## Picking one crystal from crystals of space group Cm that contain oxygen by its volume per atom

Goal: find which of 16 crystals of space group Cm that contain oxygen has a volume per atom of 12.561 Å³, within 0.400 Å³. The volume per atom is calculated for one candidate at a time with PBEsol in the unnamed code.

The mean atomic mass is already known for every candidate and is listed below.

| candidate | mean atomic mass (u) |
|---|---|
| In3Ag5O4 | 78.98 |
| La5LuO9 | 67.57 |
| MgZn3Cd2O6 | 45.10 |
| TiTaV2O8 | 38.22 |
| HfTi2O5 | 44.28 |
| Sc2SiGeO7 | 27.51 |
| LuY2ScO6 | 49.37 |
| CuSiO3 | 27.93 |
| LaScTaNbO8 | 48.81 |
| CdSn5O6 | 66.83 |
| In2SiGeO7 | 40.21 |
| TiW2MoO8 | 53.29 |
| Na5In3O4 | 43.62 |
| ZrHfSnPb3O9 | 76.93 |
| Hf2WMoO10 | 56.91 |
| Li4Co3OF8 | 23.28 |

The choice follows earlier results for crystals of space group Cm that contain oxygen: those with a higher mean atomic mass mostly have a larger volume per atom as well. Starting with LuY2ScO6: 13.860 Å³. That is too high, so the next candidate should have a lower mean atomic mass: Na5In3O4, with 43.62 u, which gives 20.671 Å³. Na5In3O4 breaks the rule of thumb: its result lies further from the target. The mean atomic mass does not settle everything, and the search continues. Since the value is too high, Sc2SiGeO7 is tried next for its lower mean atomic mass of 27.51 u. It gives 11.904 Å³. The last two results give a linear estimate of about 28.72 u for the mean atomic mass. Among the remaining crystals CuSiO3 is closest, at 27.93 u. It gives 9.709 Å³. Against the rule of thumb, CuSiO3 moved the result away from the target. So the mean atomic mass is not the only factor. Searching on. Since the value is too low, In2SiGeO7 is tried next for its higher mean atomic mass of 40.21 u. It gives 12.447 Å³. The search ends here, with this crystal as the answer.